Among 10 crystals that contain lanthanum, I looked for one with a density of states near the Fermi level of 0.800 states/eV per atom within 0.020 states/eV per atom, calculating the density of states near the Fermi level with PBE in SIESTA for one candidate at a time. I took the crystal structures from earlier relaxations performed with PBEsol. The following table lists the mean atomic mass, already known for every candidate.

\begin{tabular}{lrr}
\hline
candidate & structure & mean atomic mass (u) \\
\hline
LaMnAl2 & P4/mmm & 61.95 \\
BaLaMg4 & F-43m & 62.24 \\
La2AlCoO6 & P4/mmm & 45.97 \\
LaCdGe & P6\_3mc & 107.98 \\
La2Al3In & Pmm2 & 78.93 \\
LaFeNi4 & P-6m2 & 71.59 \\
LaAu & CsCl type & 167.94 \\
LaTiO3 & cubic perovskite & 46.95 \\
La6MgSi & P4/mmm & 110.73 \\
LaYTi2O6 & I-42m & 41.95 \\
\hline
\end{tabular}

The choice of candidates was guided by earlier results for crystals that contain lanthanum, in which a higher mean atomic mass was mostly accompanied by a higher density of states near the Fermi level.

1. The search opened with LaYTi2O6, which yielded 0.531 states/eV per atom.
2. This is too low, so I turned to a crystal with a higher mean atomic mass: La2Al3In, whose mean atomic mass is 78.93 u. It gave 0.518 states/eV per atom.
3. The calculation for La2Al3In departs from the rule of thumb, moving away from the target. Other factors besides the mean atomic mass evidently play a role. I proceeded with the search. Since the result is below the target, the next candidate was La6MgSi, with a higher mean atomic mass of 110.73 u. This gave 1.274 states/eV per atom.
4. Since the result is above the target, the next candidate was LaCdGe, with a lower mean atomic mass of 107.98 u. This gave 0.802 states/eV per atom.

With this result inside the tolerance, I identified this crystal as the one sought.